Calculations with PBE in VASP determine the pressure that brings the volume per atom of SnSiO4 (P2_1) to 12.59 Å³ within 0.20 Å³. Only the settings 0, 1.5, 3, 4.5 and 6 GPa are available for runs.

The first run, at 6 GPa, gives 12.14 Å³. The value so far is too low. Since pressure lowers the volume per atom, the next setting is 4.5 GPa, which gives 13.33 Å³. Neither 4.5 GPa nor 6 GPa, the two settings whose results enclose 12.59 Å³, is within tolerance. 6 GPa is closer, giving 12.14 Å³. A straight line between them places the target at approximately 5.4 GPa.